For Ba2HfTiO6 (Pmm2), we are looking for the biaxial strain in the (001) plane that gives a density of 7.14 g/cm³ within 0.01 g/cm³. Each run is a PBEsol calculation in the unnamed plane-wave code. The available settings are 0, +0.8, +1.6 and +2.4 %, and nothing in between can be run.

At 0 %, the starting point, the result is 7.30 g/cm³.

So far the result is too high. Since stretching a crystal usually lowers its density, we moved to +1.6 % next, and that gave 7.14 g/cm³.

That result falls inside the tolerance, which completes the search.